We look for the biaxial strain in the (001) plane that brings the mean nearest-neighbour distance of OsO2 (rutile) to 1.9885 Å, to within 0.0020 Å, calculating with PBEsol in VASP. The settings available for the runs were 0, +1, +2 and +3 %, and no others.

The first run, at 0 %, gives 1.9526 Å.

The value so far is too low. Since stretching a crystal usually moves its atoms apart, the next setting should lie on the side that corrects this, so we try +1 %, which gives 1.9649 Å.

The straight line through the last two points meets the target at roughly +2.9 %. At +3 %, the closest available setting, the result is 1.9872 Å.

That is close enough to the target of 1.9885 Å, and the search stops after three runs.